Thickness of a film with (100) faces as a control on the surface energy of ZnAlNO (Pca2_1)

The study seeks the thickness of a film with (100) faces at which ZnAlNO (Pca2_1) has a surface energy of 1.478 J/m², within 0.010 J/m². We run r2SCAN in the unnamed plane-wave code to find it. Runs are available at 5.5, 8.2, 11 and 13.7 Å and at no other setting.

The search begins at 11 Å, which gives 1.732 J/m². Too high so far. Lacking a direction from a single run, we calculate at 8.2 Å and obtain 1.710 J/m².

Since the last step goes the right way but stops short, we move on to 5.5 Å and get 1.478 J/m². This falls inside the tolerance, and no further run is needed.